Using PBEsol in the unnamed plane-wave code, we determine at which shear strain between [110] and [001] the mean nearest-neighbour distance of AlRu (CsCl type) comes to 2.532 Å, within 0.004 Å. Calculations are available only at the following settings: 0, +1.5, +3 and +4.5 %.

The first run, at 0 %, gives 2.577 Å. The search began at one boundary of the settings, where the value proved too high. Moving to the only side left, it tries +1.5 % and finds 2.559 Å. The direction was right but the step too short. A run further on, at +3 %, gives 2.541 Å. The value came closer to the target but did not reach it, so the next run is at +4.5 %, further along. The result is 2.522 Å. The search ends without a match. Settings +3 % and +4.5 % sit next to each other and their results enclose 2.532 Å, yet both fall outside the tolerance. The best available choice is +3 %, giving 2.541 Å, and a straight line between the two results would reach the target near +3.7 %.